The question is at which pressure the Young's modulus of C (diamond) reaches 1127.19 GPa, within 5.00 GPa. It is answered by calculations with PBE in Quantum ESPRESSO. At settings other than 0, 4, 8 and 12 GPa, no runs could be done.

Starting at 4 GPa, one obtains 1138.55 GPa.

This value is too high. Since a single run does not indicate in which direction to proceed, a second run is made at 0 GPa. It gives 1114.80 GPa. Between the adjacent settings 0 GPa and 4 GPa the result passes the target of 1127.19 GPa without either value lying within the tolerance. The nearest result is that of 4 GPa, 1138.55 GPa. Interpolating linearly, the target would be reached at about 2.1 GPa.